### Step by step: setting the maximum zone-centre phonon frequency without LO shift of ZrO2 (I4_1/amd) with the biaxial strain in the (110) plane

For ZrO2 (I4_1/amd), we want to find the biaxial strain in the (110) plane at which the maximum zone-centre phonon frequency without LO shift comes to 629.1 cm⁻¹, within 0.7 cm⁻¹. We answer this with calculations using PBEsol in VASP. The settings available to us are limited to -3, -2, -1 and 0 %, so the search has to stay within these values.

The first run, at 0 %, gives 615.9 cm⁻¹.

A value that is too low at an extreme setting narrows the search a good deal: only the settings on one side are left. Following this, we move on to -2 %. The calculation gives 627.0 cm⁻¹.

We are closer now, though not yet there. Continuing the same way to -3 % gives 629.4 cm⁻¹.

Because this is within the tolerance, the search is finished after three runs.